## Finding the biaxial strain in the (0001) plane that gives Sc2InN3 (P-3m1) a chosen minimum direct gap

Goal: find the biaxial strain in the (0001) plane at which the minimum direct gap of Sc2InN3 (P-3m1) equals 2.020 eV to within 0.010 eV. Method: PBE calculations in VASP 6.6.1. The available settings are -2.4, -1.2, 0, +1.2 and +2.4 %. Values between them cannot be run.

The first setting tried is 0 %, which gives 2.111 eV. The value is above the target. With only one run we cannot tell which way to move, so we try +1.2 %. The result is 2.188 eV.

The linear estimate from the last two runs is about −1.4 %. At −1.2 %, the nearest available setting, the result is 2.021 eV. This result is within the tolerance, and the search ends after three runs.